The question is at which strain along [001] under uniaxial stress the density of TiAlCo2 (P4/mmm) reaches 6.736 g/cm³, within 0.006 g/cm³. Calculations with PBEsol in Quantum ESPRESSO 7.5 are used to answer it. Calculations are available only at -4.5, -3, -1.5 and 0 %.

At 0 %, the first calculation gives 6.700 g/cm³. So far the value is too low. The relevant fact is that stretching a crystal usually lowers its density. Accordingly, -1.5 % is tried next. Its result is 6.734 g/cm³. This result is within the tolerance. No further run is needed.